# Finding the biaxial strain in the (001) plane that gives SiGe (zinc blende) a set in-plane stress

Target: an in-plane stress of −1.407 GPa for SiGe (zinc blende), within 0.200 GPa. Calculations with PBEsol in Quantum ESPRESSO 7.5 search over biaxial strain in the (001) plane. Available settings for runs: -1, -0.5, +0.5 and +1 %, and none in between.

The first run, at +0.5 %, gives 0.776 GPa. It is known that more stretching needs more tensile stress. With the current value too high, the next setting is −0.5 %, giving −0.735 GPa. The last two runs, joined by a straight line, point to about −0.94 %. −1 % is the closest available and gives −1.532 GPa. This is within tolerance of the target, −1.407 GPa, and the search ends after three runs.